Among 10 crystals of space group Cmcm that contain selenium, we look for a mean nearest-neighbour distance of 2.8217 Å, within 0.0300 Å. The mean nearest-neighbour distance of each candidate is calculated in turn, with PBEsol in GPAW. The mean atomic mass of all candidates is known beforehand and is given in the table.

```
candidate  mean atomic mass (u)
ScBiSeO2                  72.98
CsYHgSe3                 109.89
Zr3Te2Se                 101.31
Ag2Se                     98.24
K2SeOF4                   31.14
CuAgSe                    83.46
VBiSe4                    95.97
Na2Ge2Se5                 65.12
VSe                       64.96
MgSeO4                    27.88
```

Among crystals of space group Cmcm that contain selenium, a higher mean atomic mass has mostly gone with a larger mean nearest-neighbour distance in earlier results. This tells us where to look first.

The search starts at K2SeOF4, and the mean nearest-neighbour distance we obtain is 2.0779 Å. The result is below the target, so the next candidate should have a higher mean atomic mass. We take VBiSe4, whose mean atomic mass is 95.97 u, and get 2.3476 Å. To bring the result up, we pick a crystal with a higher mean atomic mass, namely CsYHgSe3 at 109.89 u. The calculation gives 2.8281 Å. This result agrees with 2.8217 Å within the tolerance, and the search ends with this crystal after three runs.